The search determines the biaxial strain in its plane at which the band gap of PtSnSe4 (single layer) reaches 0.847 eV to within 0.010 eV, using PBE calculations in FLEUR. Structural relaxation preceded the calculations and was done with PBEsol. Values exist only at -2, -1, 0, +1 and +2 %, with no intermediate settings.

At +1 % the result is 0.909 eV.
The value is too high, and one run does not show which way to go, so -1 % is tried next: 0.788 eV.
A straight line through the last two runs reaches the target at about 0.0 %, and the nearest available setting, 0 %, gives 0.850 eV.
As this lies within the tolerance, no further runs are needed. The search took three runs.